Using MACE and MACE-MPA-0+D3(BJ), the mean nearest-neighbour distance is calculated for candidates from a set of 12 crystals of space group Cm, one at a time, until a value within 0.02 Å of 2.72 Å is found. Known values of mean atomic mass for all candidates:

```
candidate    mean atomic mass (u)
In2TeSe                       109
W4Te3Se5                      126
Ga2TeSe                        87
GaIn4Sb3As2                   104
ZnCdTe2                       108
In8AsP7                        76
InBi4SbTe9                    148
MgZn4CdO6                      41
MnCdS2                         58
Zn4SeS3                        55
Na2TiZnSe3S                    54
NbReWS6                        73
```

The choice is guided by earlier results for crystals of space group Cm: in these, the mean nearest-neighbour distance is mostly larger where the mean atomic mass is higher.

The first candidate is Zn4SeS3. Its mean nearest-neighbour distance is 2.34 Å. Below target. Selecting a higher mean atomic mass: ZnCdTe2, mean atomic mass 108 u, result 2.70 Å. The value lies within the tolerance around the target of 2.72 Å, so this crystal is the one sought.